We search 10 crystals that contain scandium for one with an effective electron mass of 0.639 mₑ to within 0.060 mₑ, computing each candidate in turn with PBE in SIESTA. The structures used here were obtained from an earlier relaxation with r2SCAN. The table lists the band gap for every candidate, taken from previous calculations.

```
candidate,band gap (eV)
ScInSi2O7 (C2),3.621
Sc2TaNbO8 (Cm),3.197
Sc3InN4 (P2_1/m),0.830
La4LuSc3O12 (P-1),3.812
NaScHf2O6 (Amm2),3.249
ScNbO4 (Cmmm),2.056
ScAlCu2O4 (C2/m),2.030
ScBiO4 (I-4),2.188
Sc2AlInSi4O14 (C2),3.917
Sc6AlIn3N10 (Amm2),0.450
```

Among crystals that contain scandium, previous calculations indicate that those with a larger band gap tend to have a larger effective electron mass. The search uses this trend.

Starting with Sc3InN4, we obtain an effective electron mass of 0.445 mₑ.

Too low: the next candidate needs a larger band gap. ScAlCu2O4, at 2.030 eV, yields 0.643 mₑ.

No further candidates need to be examined, since this crystal meets the tolerance.